**A crystal with the wanted surface energy among films with (111) faces**

The task is to find, among 12 films with (111) faces, one whose surface energy is 1.216 J/m², within 0.040 J/m². I calculate candidates one by one with EAM in LAMMPS.

The table below lists the mean nearest-neighbour distance of each candidate from earlier calculations.

| candidate | crystal structure | film | mean nearest-neighbour distance (Å) |
|---|---|---|---|
| TaCo3(111) | Cu3Au type | 10.5 Å | 2.5497 |
| Fe3Ni(111) | Cu3Au type | 4.0 Å | 2.4390 |
| AgAu3(111) | Cu3Au type | 4.7 Å | 2.7345 |
| Ag3Pd(111) | Cu3Au type | 7.1 Å | 2.7975 |
| Ni(111) | fcc | 4.0 Å | 2.4717 |
| Pt(111) | fcc | 9.0 Å | 2.6819 |
| Fe(111) | bcc | 4.0 Å | 2.4402 |
| Al2Pt(111) | antifluorite | 13.6 Å | 2.5349 |
| FeCo3(111) | Cu3Au type | 8.0 Å | 2.4871 |
| CoPd3(111) | Cu3Au type | 6.7 Å | 2.6481 |
| Au3Pt(111) | Cu3Au type | 4.7 Å | 2.6650 |
| Pd(111) | fcc | 20.1 Å | 2.7241 |

I let earlier results for films with (111) faces guide the choice. In those, the surface energy is mostly lower where the mean nearest-neighbour distance is larger.

For FeCo3(111), the first candidate, the surface energy comes out at 1.813 J/m². That is too high, so I take a crystal with a larger mean nearest-neighbour distance next: CoPd3(111), whose mean nearest-neighbour distance is 2.6481 Å. It gives 1.588 J/m². The value is too high. Next is AgAu3(111), with a larger mean nearest-neighbour distance of 2.7345 Å, and it gives 0.922 J/m². The linear estimate from the last two results points to a mean nearest-neighbour distance of about 2.6964 Å. Pt(111) is nearest among those left, with 2.6819 Å, and comes out at 1.441 J/m². A straight line through the last two results puts the target at a mean nearest-neighbour distance of about 2.7047 Å. Of the crystals left, Pd(111) comes nearest (2.7241 Å), and it gives 1.215 J/m². This lies within the tolerance, so the search ends with this crystal after five runs.